**Screening of crystals that contain aluminium for minimum optical phonon frequency**

The task is to identify which of 13 crystals that contain aluminium has a minimum optical phonon frequency of 41.1 cm⁻¹, within 3.0 cm⁻¹. The minimum optical phonon frequency is calculated for one candidate at a time with PET-OMAD-S in UPET. Earlier calculations provide the volume per atom for each candidate. These values are given in the following table.

| candidate | structure | volume per atom (Å³) |
|---|---|---|
| Al2GaInSb4 | Pmm2 | 30.22 |
| Hf2Be2AlSb | P-6m2 | 16.12 |
| Al2GaAs3 | P3m1 | 22.85 |
| AlMo3C2 | P6_3/mmc | 12.11 |
| AlIn3SbN3 | Pmm2 | 17.81 |
| Sc4AlInSb6 | Cm | 33.67 |
| Al3InAs4 | Pm | 24.11 |
| Al3In2As2P3 | R3m | 23.35 |
| Li2AlGa2As | P3m1 | 17.60 |
| Zr3Hf3Al6C10 | P-3m1 | 11.88 |
| Lu2Al3In3 | Pmm2 | 20.72 |
| Al3Cu | I4/mmm | 14.76 |
| AlGa7Sb8 | P3m1 | 28.58 |

Previous results for crystals that contain aluminium suggest that a larger volume per atom is mostly accompanied by a lower minimum optical phonon frequency. The next candidate is chosen on this basis.

1. For Al2GaAs3, the first candidate, the calculated minimum optical phonon frequency is 56.0 cm⁻¹.
2. Since the result exceeds the target, the next candidate should have a larger volume per atom. This is AlGa7Sb8 (28.58 Å³), which gives 21.8 cm⁻¹.
3. The linear estimate based on the last two results corresponds to a volume per atom of approximately 25.35 Å³. The next candidate is therefore Al3InAs4, with 24.11 Å³, which gives 44.0 cm⁻¹.

The crystal sought has thus been found after three runs.